### Finding the biaxial strain in the (001) plane that gives HfO2 (Pnma) a chosen density

Here the task is to find the biaxial strain in the (001) plane that brings the density of HfO2 (Pnma) to 11.736 g/cm³, with a tolerance of 0.030 g/cm³. The runs are done with PET-MAD-S 1.6 in UPET. Runs are possible at -2.4, -1.2, 0, +1.2 and +2.4 %, and at no other settings.

At +1.2 % I obtain 11.588 g/cm³. The current result is too low. I use the fact that stretching a crystal usually lowers its density, so -1.2 % is the natural next step. It gives 11.914 g/cm³. From a straight line through the two latest points I estimate about +0.1 %. So I run at 0 %, the nearest setting available, and find 11.749 g/cm³. This is close enough to the target of 11.736 g/cm³, and the search ends after three runs.